We look for the strain along [100] under uniaxial stress that gives Zr2HfPdSi4 (Pm) a volume per atom of 16.73 Å³, within 0.01 Å³. Each run is a PBEsol calculation in VASP. The available settings are 0, +1.2, +2.4 and +3.6 %. No other values can be used.

The first run is at 0 %. It gives 16.57 Å³. The value so far is too low. Since stretching a crystal usually gives it more volume, we move to +1.2 %. It gives 16.61 Å³. The result moved toward the target but did not reach it. So we go on to +2.4 % and get 16.67 Å³. A straight line through the last two points crosses the target near +3.6 %. The closest setting we can run is +3.6 %. It gives 16.73 Å³. That meets the target of 16.73 Å³. No more runs are needed.